This search goes through 8 crystals that contain bromine to find one with a shortest interatomic distance of 3.399 Å within 0.030 Å. The calculations use PBEsol in the unnamed code, one crystal at a time. Each candidate's mean atomic mass, which is known beforehand, is given below.

```
candidate	mean atomic mass (u)
LiBr (wurtzite)	43.4
K2PtBr4 (P4/mmm)	84.7
Cs2CaBr4 (I4/mmm)	89.4
BeBr2 (Fm-3m)	56.3
KBr (rock salt)	59.5
LaBr3 (ReO3 type)	94.7
KMnBr3 (cubic perovskite)	66.7
TlBr (CsCl type)	142.1
```

The choice of candidates is guided by earlier results for crystals that contain bromine, in which a higher mean atomic mass mostly came with a larger shortest interatomic distance.

The first candidate is KMnBr3, and its shortest interatomic distance comes out as 2.627 Å.

This is too low, so a crystal with a higher mean atomic mass is next: TlBr, whose mean atomic mass is 142.1 u. It gives 3.390 Å.

This crystal therefore meets the requirement, which completes the search.